Using the unnamed code with PBE, the work function is calculated for candidates from 12 films that contain tin, one at a time, until one reaches 4.67 eV within 0.02 eV.

The candidates and their mean nearest-neighbour distance, as obtained in earlier calculations, are tabulated below.

```
candidate	crystal structure	film	mean nearest-neighbour distance (Å)
Si3Ge3Sn2C2(010)	Cm	7.5 Å	2.0929
Sn4As3(10-11)	R-3m	10.7 Å	2.7660
Ru4Si2GeSn(100)	–	10 Å, Sn at the surface	2.4591
Si3Ge4Sn2C(010)	Imm2	7.9 Å	2.3433
CuPd3Sn4(10-10)	P-3m1	7.1 Å	2.6559
In2Sn(110)	–	15 Å, Sn at the surface	3.3327
Ni3Sn2(001)	Pnma	8.2 Å	2.5318
CuAuSn8(010)	C222	12.2 Å	2.7858
ScAuSn(110)	half-Heusler	11.5 Å	2.7812
NiCuAgSn(110)	F-43m	8.9 Å	2.6311
Si3GeSnC3(11-20)	P3m1	8.5 Å	1.9587
Cu2Au2SiSn3(010)	–	11 Å, Si at the surface	2.6042
```

The choice is guided by earlier results for films that contain tin, in which a larger mean nearest-neighbour distance usually accompanies a smaller work function.

The first candidate is NiCuAgSn(110), whose work function comes out at 4.35 eV.

This is too low, so a crystal with a smaller mean nearest-neighbour distance comes next: Si3Ge4Sn2C(010), whose mean nearest-neighbour distance is 2.3433 Å. It gives 4.68 eV.

The result is within tolerance of the target, which identifies this as the crystal sought.